Search among crystals that contain tantalum for a given density of states near the Fermi level

Calculations with PBEsol in VASP 6.6.1, one candidate at a time, look for a density of states near the Fermi level of 0.72 states/eV per atom within 0.03 states/eV per atom among 13 crystals that contain tantalum. From previous calculations, the candidates have the following mean nearest-neighbour distances:

| candidate | structure | mean nearest-neighbour distance (Å) |
|---|---|---|
| Ta2AlRu | I4/mmm | 2.73 |
| Ta2Ag3 | I4/mmm | 2.82 |
| BaCaTa2O6 | I-42m | 2.16 |
| TaAlW2Mo4 | R-3m | 2.70 |
| TiTaNbN3 | P3m1 | 2.15 |
| Ta3Ru | Cmcm | 2.76 |
| Ta2Nb3P5 | Immm | 2.46 |
| Ta2VC3 | P-3m1 | 2.16 |
| Sr2TiTaO6 | P4/mmm | 2.15 |
| Ta6CuAu | Pm-3 | 2.63 |
| Ta2Nb2VN5 | C2/m | 2.13 |
| Ta3Sn | Cu3Au type | 2.95 |
| TaNb3CN3 | Pmm2 | 2.21 |

Earlier results for crystals that contain tantalum show that a larger mean nearest-neighbour distance mostly goes with a higher density of states near the Fermi level. This guides the choice of candidates.

1. First candidate: Ta3Ru, 0.49 states/eV per atom.
2. Since the result falls short, the next pick has a larger mean nearest-neighbour distance: Ta3Sn at 2.95 Å, yielding 0.97 states/eV per atom.
3. By a straight line through the last two results, the target lies near a mean nearest-neighbour distance of 2.85 Å. Ta2Ag3, at 2.82 Å, comes nearest and gives 0.75 states/eV per atom.

Done after three runs: Ta2Ag3 reaches 0.75 states/eV per atom.